# Protocol: finding a chosen maximum zone-centre phonon frequency without LO shift within a set of crystals of space group P3m1

Which of 10 crystals of space group P3m1 has a maximum zone-centre phonon frequency without LO shift of 651 cm⁻¹, within 20 cm⁻¹? The maximum zone-centre phonon frequency without LO shift is calculated for one candidate at a time with PBEsol in the unnamed code. For every candidate, the mean atomic mass is known in advance:

```
candidate   mean atomic mass (u)
TiNbMo2N4                     49
HfSi5C6                       33
Al3CoRh                       49
Sc3Ga2InN6                    39
Al2GaInN4                     37
Ga2InSbAs2                    88
Al2CuAg                       56
ZrHf2WN4                      86
In3AsPN                       77
Si5Sn                         43
```

For crystals of space group P3m1, earlier results suggest that the mean atomic mass and the maximum zone-centre phonon frequency without LO shift mostly move in opposite directions. Candidates with a higher mean atomic mass are therefore expected to have a lower maximum zone-centre phonon frequency without LO shift.

1. Starting with Al2GaInN4, the calculated maximum zone-centre phonon frequency without LO shift is 781 cm⁻¹.
2. Since the value is too high, the next crystal should have a higher mean atomic mass. The choice is TiNbMo2N4, at 49 u, and it yields 627 cm⁻¹.
3. The value is too low, so the search turns to a lower mean atomic mass: Si5Sn, at 43 u, gives 482 cm⁻¹.
4. With Si5Sn the value moved away from the target, contrary to the rule of thumb. The mean atomic mass evidently does not decide everything, and the search goes on. Because the last result falls short of the target, Sc3Ga2InN6 is taken next for its lower mean atomic mass of 39 u. Its result is 654 cm⁻¹.

With this the search is complete. This crystal meets the target of 651 cm⁻¹ within the tolerance.